Among 12 films that contain gallium, one with an ionisation energy of 6.990 eV ± 0.070 eV is to be found. PBEsol calculations in VASP are made for one candidate at a time.

From earlier calculations, the following values of band gap are available for the candidates:

```
candidate	crystal structure	film	band gap (eV)
Al2GaAs3(100)	Imm2	4.0 Å	1.732
InGaZnO4(11-20)	R3m	6.6 Å	1.588
Sc2AlGaN4(110)	P4/mmm	10.8 Å	0.419
NbGaO4(001)	C2/m	6.3 Å	3.785
GaIn2SbAs2(010)	Cm	4.3 Å	1.270
GaAl3N4(100)	Pmn2_1	4.7 Å	1.834
GaP(0001)	R-3m	6.4 Å	1.931
AlGaAsP(11-20)	–	8 Å, As at the surface	0.985
Al2GaInP4(11-20)	P3m1	7.8 Å	1.785
Al3Ga2InN6(010)	Cm	14.4 Å	2.135
Al2Ga2GeO8(001)	C2/m	22.9 Å	1.478
GaCuTeS(11-20)	R3m	6.0 Å	0.278
```

Previous calculations on films that contain gallium mostly show a higher ionisation energy for those with a larger band gap. The search was guided accordingly.

A first calculation for Al3Ga2InN6(010) yields 6.081 eV. With the result below the target, NbGaO4(001) is calculated next, as its band gap of 3.785 eV is larger. This yields 6.955 eV. This crystal matches the target of 6.990 eV within the tolerance and is taken as the result of the search.